Films with (10-10) faces: screening by surface energy

Among 9 films with (10-10) faces, the one with a surface energy of 0.637 J/m², within 0.020 J/m², is sought. Candidates are calculated one after another with r2SCAN, using GPAW 26.7.0.

For each candidate, the mean nearest-neighbour distance has been determined in earlier calculations:

| candidate | crystal structure | film | mean nearest-neighbour distance (Å) |
|---|---|---|---|
| AlP(10-10) | wurtzite | 16.7 Å | 2.34 |
| AlInAs2(10-10) | P-3m1 | 10.0 Å | 2.64 |
| ZnSe(10-10) | wurtzite | 13.8 Å | 2.41 |
| AlAs(10-10) | wurtzite | 13.9 Å | 2.43 |
| BeS(10-10) | wurtzite | 8.9 Å | 2.04 |
| GaAs(10-10) | wurtzite | 3.4 Å | 2.41 |
| MgTe(10-10) | wurtzite | 7.9 Å | 2.72 |
| HfGeO4(10-10) | P6_3mc | 5.2 Å | 1.77 |
| CdS(10-10) | NiAs type | 13.2 Å | 2.69 |

Earlier results for films with (10-10) faces show that a larger mean nearest-neighbour distance mostly goes with a lower surface energy. This tendency guided the choice of candidates. Starting with MgTe(10-10), the calculated value is 0.343 J/m². The value falls short of the target. The next candidate therefore has a smaller mean nearest-neighbour distance: ZnSe(10-10), at 2.41 Å, which gives 0.380 J/m². The result lies below the target, so BeS(10-10), whose mean nearest-neighbour distance is smaller at 2.04 Å, is calculated next. It yields 0.627 J/m². As the result lies within the tolerance, the search ended with this crystal.